**A search among crystals of space group P3m1 for a given volume per atom**

We ask which of 12 crystals of space group P3m1 has a volume per atom of 25.0 Å³, within 0.7 Å³, and calculate the volume per atom one candidate at a time with r2SCAN in VASP.

Each candidate comes with a known mean atomic mass, listed below.

| candidate | mean atomic mass (u) |
|---|---|
| GaInSbP3 | 66.54 |
| Al3Cu4Ag3 | 65.87 |
| Ge6SnPb | 95.21 |
| MgCdAsCl | 61.77 |
| Ge3C | 57.48 |
| GaIn2AsP2 | 72.71 |
| Zn2CdTeSe2 | 88.12 |
| AlBSbP | 47.63 |
| GaInBN3 | 39.56 |
| BaTiSe3 | 84.42 |
| MgZnCd2Te4 | 103.11 |
| Al3BN4 | 18.47 |

Earlier work on crystals of space group P3m1 shows the volume per atom mostly rising together with the mean atomic mass, so candidates with a higher mean atomic mass are expected to have a larger volume per atom.

Zn2CdTeSe2 comes first and gives 26.6 Å³.

Too high. The next candidate, BaTiSe3, has a lower mean atomic mass (84.42 u) and yields 27.2 Å³.

BaTiSe3 breaks the rule of thumb, since its result moves away from the target. Other factors besides the mean atomic mass matter, so the search continues. Since the value lies above the target, we choose a lower mean atomic mass and calculate GaInSbP3 (66.54 u), which gives 24.7 Å³.

With this result the search finds its crystal and stops after three runs.